Which biaxial strain in the (001) plane gives Ti5SiN8 (F-43m) an in-plane stress of -3.851 GPa, within 0.800 GPa? Calculations with r2SCAN in VASP 6.6.1 will tell us. Here the choice is fixed in advance: a run is possible at -2, -1, +1 and +2 % and at no other setting.

The first run, at +1 %, gives 4.051 GPa.
With the value too high, and given that more stretching needs more tensile stress, the next setting to try is -2 %. It gives -9.131 GPa.
Drawing a straight line through these two points, the target falls at roughly -0.8 %. We go to -1 %, the closest setting we can use, and get -4.390 GPa.
That is within the tolerance, so we stop.

Putting it all together, this table has each run in sequence, first to last.

| strain (%) | in-plane stress (GPa) |
|---|---|
| 1 | 4.051 |
| -2 | -9.131 |
| -1 | -4.390 |